This search covers 12 crystals that contain tin and looks for a maximum zone-centre phonon frequency without LO shift of 88 cm⁻¹ within 20 cm⁻¹, using PBE as implemented in CP2K 2026.2 for one candidate after another.

Each candidate's mean atomic mass is known in advance and given below.

| candidate | mean atomic mass (u) |
|---|---|
| Cs2SnPbI6 (P4/mmm) | 135.3 |
| BaSnO3 (cubic perovskite) | 60.8 |
| SnPbTe2 (Pmm2) | 145.3 |
| ZnSnAsP (R3m) | 72.5 |
| Y6SnPb (P4/mmm) | 107.4 |
| SiSn (I-4m2) | 73.4 |
| Sn2TeN (Pmm2) | 94.8 |
| SrSnO3 (cubic perovskite) | 50.9 |
| MgCdSn2O6 (R3) | 47.0 |
| SnP3 (R-3m) | 52.9 |
| SnC7 (P-43m) | 25.3 |
| CuPd3Sn2 (Immm) | 103.4 |

For crystals that contain tin, earlier results show a maximum zone-centre phonon frequency without LO shift that is mostly lower where the mean atomic mass is higher. We let this guide which candidate to try.

We begin with MgCdSn2O6 and obtain 569 cm⁻¹. To bring the value down we choose a higher mean atomic mass: Y6SnPb has 107.4 u and gives 160 cm⁻¹. That is too high, so next we take a crystal with a higher mean atomic mass: Cs2SnPbI6, whose mean atomic mass is 135.3 u. It gives 109 cm⁻¹. The result is above the target. We move to a higher mean atomic mass and pick SnPbTe2 (145.3 u), which gives 84 cm⁻¹. This is close enough to the target of 88 cm⁻¹, and the search ends with this crystal after four runs.